**Which pressure yields the wanted lattice parameter b for LiInO (C2/m)**

Task: find the pressure at which the lattice parameter b of LiInO (C2/m) reaches 7.1275 Å, within 0.0200 Å. Calculations with PBE in the unnamed code answer this. Runs are possible only at 0, 2, 4 and 8 GPa.

At 4 GPa, the first result is 7.0409 Å. So far the result is too low, and pressure usually shortens the lattice parameters. That points to 0 GPa, which gives 7.2212 Å.

From the last two runs, a linear estimate gives roughly 2.1 GPa. 2 GPa is the nearest setting on offer, and it yields 7.1212 Å. That meets the target: 2 GPa, with 7.1212 Å, after three runs.

Below, each run from the text above appears in sequence.

```
pressure (GPa)   b (Å)
4               7.0409
0               7.2212
2               7.1212
```